ZrTaSi4 (F222): strain along [001] under uniaxial stress needed for a given mean nearest-neighbour distance

Looking for the strain along [001] under uniaxial stress that gives ZrTaSi4 (F222) a mean nearest-neighbour distance of 2.633 Å (within 0.002 Å). Using PBE in CP2K. We can compute at 0, +1, +2 and +3 % and at no other settings.

At 0 % the value is 2.604 Å.

The result is too low. From physics, stretching a crystal usually moves its atoms apart. So the search goes to +2 %. It gives 2.634 Å.

This is within the tolerance of the target. The search ends.

Between the runs, 2.633 Å is reached at about +1.93 % by interpolation.